For Mg2ZnCdO4 (R3m), the minimum direct gap should come to 1.446 eV, within 0.005 eV, and the task is to find the pressure that does this. Calculations are made with PBE in Quantum ESPRESSO 7.5. The setup allows runs at 0, 1.5, 3 and 4.5 GPa, with no settings in between or beyond these.

The run at 0 GPa comes out at 1.377 eV. The starting point was the extreme setting, and the value it produced was too low. Because no setting lies further out, the remaining candidates are all on one side. Running 1.5 GPa gives 1.413 eV. From the last two runs, a linear estimate gives 2.9 GPa. The closest setting available is 3 GPa, and it gives 1.447 eV. The result is within the tolerance, so no further runs are needed. The search took three runs in total.